### Searching crystals that contain boron for a crystal with a given effective electron mass

Target: an effective electron mass of 0.329 mₑ, within 0.010 mₑ, among 10 crystals that contain boron. Each candidate is calculated with LDA in Quantum ESPRESSO, one after the other. Earlier calculations provide the minimum direct gap for the candidates as follows.

| candidate | structure | minimum direct gap (eV) |
|---|---|---|
| GaBSbAs | R3m | 0.80 |
| B3SbAsP | Imm2 | 0.51 |
| Ga2BP3 | P3m1 | 0.96 |
| InBN2 | P-4m2 | 0.91 |
| ScBO3 | R-3c | 4.29 |
| InBO3 | R-3c | 3.62 |
| B6Sb5P | P3m1 | 0.69 |
| AlIn3B2N6 | P31m | 0.92 |
| BN | wurtzite | 8.34 |
| B3AsP2 | I-4m2 | 1.00 |

In crystals that contain boron, the effective electron mass is mostly larger when the minimum direct gap is larger, as earlier results show. The search uses this trend to pick candidates.

For AlIn3B2N6, the first candidate, the result is 0.185 mₑ. Too low. The next candidate, B3AsP2, has a larger minimum direct gap of 1.00 eV and gives 0.328 mₑ. The value meets the target 0.329 mₑ within the tolerance, so this crystal is the result of the search.